### Screening of crystals that contain oxygen for a chosen volume per atom

This search looks through 13 crystals that contain oxygen for a volume per atom of 16.2 Å³, within 0.2 Å³. I ran MACE-MPA-0 calculations in MACE for one candidate after another.

Known mean atomic mass of the candidates:

```
candidate,mean atomic mass (u)
Sc2AlGaSiO8 (Cm),26.36
ZrHf2SiO8 (I-4m2),50.36
Hf4Ti2SiGeO16 (Pmmm),48.60
NbSnPb2O6 (Pmm2),72.20
SrHfO3 (cubic perovskite),62.82
Ba4Hf5PbO15 (P4/mmm),75.56
NbGeO4 (Cmmm),38.26
SnSiO4 (P6_3mc),35.13
Ti2MnCdO6 (R3),35.91
Ga4SnO8 (C2/m),40.43
Ce2O3 (P-3m1),65.65
BaSrRhO4 (I4mm),55.98
Mn3Cr3O8 (R-3m),32.06
```

To choose among the candidates, I rely on earlier results for crystals that contain oxygen, which show that those with a higher mean atomic mass mostly have a larger volume per atom.

Starting candidate: Ce2O3, result 15.2 Å³. Since the value falls short of the target, I took NbSnPb2O6, whose mean atomic mass is higher at 72.20 u. The result was 16.1 Å³. This crystal is the one I was looking for.